**Shear strain between [100] and [010] as a control of the mean nearest-neighbour distance in Fe4Co (Fmmm)**

For Fe4Co (Fmmm), we seek the shear strain between [100] and [010] giving a mean nearest-neighbour distance of 2.409 Å, with a tolerance of 0.003 Å, from PET-OMat-S calculations carried out in UPET 0.3.1. Calculations are available only at 0, +2.25, +4.5 and +6.75 %.

The calculation at 0 %, the starting point, gives 2.452 Å. Because the first run, at the end of the range, produced a value above the target, the search continued on the only side left. The run at +2.25 % gave 2.436 Å.

The linear estimate from the last two runs places the target near +6.0 %. We run at +6.75 %, the closest available setting, and obtain 2.384 Å. A straight line through the last two runs reaches the target at about +4.6 %. The nearest available setting, +4.5 %, gives 2.410 Å. The result meets the target of 2.409 Å within the tolerance, ending the search after four runs.